**Finding the share of Zr replaced by Sn that gives Zr3GeO8 (I-42m) a chosen mean nearest-neighbour distance**

Wanted is the share of Zr replaced by Sn at which the mean nearest-neighbour distance of Zr3GeO8 (I-42m) comes to 1.9288 Å, give or take 0.0080 Å. The answer comes from calculations with rigid-ion Morse in LAMMPS 22 Jul 2025. Results can be obtained at 0, 33.3, 66.7 and 100 % only.

The first run, at 0 %, gives 1.9498 Å.

The first run used an end setting. Its result is too high. So the remaining candidates all lie on one side. The run at 66.7 % comes next. It yields 1.9060 Å.

By a straight line through the last two results, the target lies at about 32 %. The nearest setting available is 33.3 %. There the result is 1.9469 Å.

The search ends without a match. Between the neighbouring settings 33.3 % and 66.7 %, the results bracket 1.9288 Å. Neither is close enough. The best is 33.3 %, with 1.9469 Å. A straight line puts the target at about 48 %.